This section searches 16 crystals that contain hafnium for a volume per atom of 15.44 Å³, with a tolerance of 0.40 Å³. The calculations use RPBE in SIESTA and proceed candidate by candidate.

The candidates and their known mean atomic masses appear in the table.

| candidate | structure | mean atomic mass (u) |
|---|---|---|
| ZrHfO4 | P2_12_12 | 55.62 |
| HfMo2 | cubic Laves | 123.46 |
| ZrHfO4 | Cmmm | 55.62 |
| HfPbSO2 | P4/mmm | 89.95 |
| Hf3TiO8 | Cmmm | 59.28 |
| HfSi3O8 | Cmmm | 32.56 |
| Hf3NbN4 | R-3m | 85.55 |
| HfNbSi4 | F222 | 63.96 |
| Lu2HfSiO7 | Cm | 60.77 |
| HfN | NiAs type | 96.25 |
| HfTiV2O8 | P2 | 38.02 |
| Hf2Ag | I4/mmm | 154.95 |
| Ba2HfTiO6 | P4mm | 59.70 |
| Mg2HfTiO6 | P4/mmm | 37.10 |
| HfTiO4 | C2/m | 48.39 |
| HfNbCl6 | Fm-3m | 60.51 |

Earlier results for crystals that contain hafnium show that those with a higher mean atomic mass mostly have a larger volume per atom. This trend guides the choice of the next candidate.

For HfSi3O8, the first candidate, the calculation yields 9.39 Å³. Too low a result points to a crystal with a higher mean atomic mass. The choice is HfNbSi4, with 63.96 u. It yields 15.64 Å³. The tolerance is satisfied. The search ends with this crystal.